# Tuning the film height of In2GeTe4 (single layer) by biaxial strain in its plane

The question addressed here is at which biaxial strain in its plane the film height of In2GeTe4 (single layer) equals 10.542 Å to within 0.010 Å. Calculations with PET-MAD-S 1.6 in UPET are used to answer it. The available runs are restricted to the settings -1.5, -0.75, 0, +0.75 and +1.5 %.

Starting at 0 %, the calculation returns 10.447 Å. As the value is too low and its dependence on the setting is not yet known, the next run is placed at +1.5 %. It gives 10.320 Å. The last step moved away from the target, so the next run is at -0.75 %, on the other side. It gives 10.508 Å. A linear estimate from the last two runs places the target near -1.16 %. The closest setting available, -1.5 %, yields 10.571 Å. The results for -1.5 % and -0.75 % enclose the target of 10.542 Å, but both miss it by more than the tolerance, and no other setting lies between them. The best available result is 10.571 Å, for -1.5 %. A linear estimate puts the target at about -1.15 %.

All calculations are collected in the following table, in order of execution.

<table>
<tr><th>strain (%)</th><th>height (Å)</th></tr>
<tr><td>0</td><td>10.447</td></tr>
<tr><td>1.5</td><td>10.320</td></tr>
<tr><td>-0.75</td><td>10.508</td></tr>
<tr><td>-1.5</td><td>10.571</td></tr>
</table>